## Which biaxial strain in the (0001) plane brings TaSi2C3 (P3m1) to the desired volume per atom

The task was to determine the biaxial strain in the (0001) plane that brings the volume per atom of TaSi2C3 (P3m1) to 11.55 Å³ within 0.02 Å³. I used PET-OMat-S in UPET for this. Only the settings -1, -0.5, 0, +0.5 and +1 % can be run, and no values in between.

At −0.5 %, the first calculation gave 11.66 Å³. It is known that stretching a crystal usually gives it more volume. As the value was too high, the next run used −1 %, and the result was 11.56 Å³. With this result the target is met within the tolerance, after two runs.